For ZnSiAs2 (I-42d), the pressure is varied until the mean nearest-neighbour distance equals 2.398 Å within 0.001 Å. Each run uses SevenNet-0 in SevenNet 0.13.0. Only the settings 0, 0.5, 1, 1.5 and 2 GPa are accessible to the calculations.

The first run, at 0 GPa, gives 2.421 Å. 1 GPa is chosen next because the value so far is too high and pressure usually brings the atoms closer together. It gives 2.409 Å.

A straight line through the two latest results gives about 1.92 GPa. The nearest setting that can be used is 2 GPa. It gives 2.398 Å. That lies within the tolerance, so no further run is needed. Total: three runs.

The table that follows summarizes every run, in the order in which it was made.

```
pressure (GPa)  mean nearest-neighbour distance (Å)
0                                             2.421
1                                             2.409
2                                             2.398
```